Calculations with rev-vdW-DF2 in Quantum ESPRESSO were used to find the pressure at which the volume per atom of MgCu2F12 (P-4m2) is 13.3 Å³, within 0.1 Å³. Only 0, 0.5, 1 and 2 GPa can be run, and nothing in between.

Starting at 1 GPa gives 12.9 Å³. Current result: too low. Pressure lowers the volume per atom, so the correction points one way, and 0.5 GPa is the next run. It gives 13.1 Å³. A straight-line estimate through the last two runs gives about 0.00 GPa. Running the nearest setting, 0 GPa, yields 13.3 Å³. That is within the tolerance of the target, so the search stops here after three runs.